### Which biaxial strain in the (0001) plane sets the mean nearest-neighbour distance of HfSiO4 (P-6m2) to a given value

Calculations with PET-OMAD-S in UPET 0.3.1 were used to find the biaxial strain in the (0001) plane at which the mean nearest-neighbour distance of HfSiO4 (P-6m2) is 1.687 Å, within 0.001 Å. Only -4.5, -3, -1.5 and 0 % can be run, and nothing in between.

I began at 0 % and got 1.698 Å.

The value so far is too high. Since stretching a crystal usually moves its atoms apart, the next setting to try is -3 %, which gives 1.687 Å. The target was 1.687 Å, and this result is within the tolerance, which ends the search.